The question is which of 12 crystals that contain rhenium has a density of states near the Fermi level of 0.356 states/eV per atom, within 0.020 states/eV per atom. It is answered by calculating the density of states near the Fermi level of the candidates one by one, with PBE in FLEUR. The structures were not relaxed in these calculations. They had already been relaxed with r2SCAN. For all candidates, the mean atomic mass is known in advance. It is given in the table below.

| candidate | mean atomic mass (u) |
|---|---|
| Ga2Re (P6_3/mmc) | 109 |
| TaNbRe2 (C2/m) | 162 |
| ZrNbRe2 (C2/m) | 139 |
| ReC2 (P6_3/mmc) | 70 |
| ReB2 (P6_3/mmc) | 69 |
| HfNbRe2 (C2/m) | 161 |
| IrRe3 (I4/mmm) | 188 |
| GaAgRe2 (P4/mmm) | 138 |
| GaRe3 (Pm-3n) | 157 |
| Al2Re (P6_3/mmc) | 80 |
| NbRe2Mo (C2/m) | 140 |
| AgRe (CsCl type) | 147 |

Among crystals that contain rhenium, a higher mean atomic mass has mostly been found together with a higher density of states near the Fermi level in earlier results. The search is guided by this rule.

The first candidate is IrRe3, for which a density of states near the Fermi level of 0.748 states/eV per atom is obtained.

The value is too high. The next candidate is therefore Ga2Re, whose mean atomic mass of 109 u is lower, and 0.368 states/eV per atom is found for it.

This crystal is therefore the one that was looked for, and the search is complete.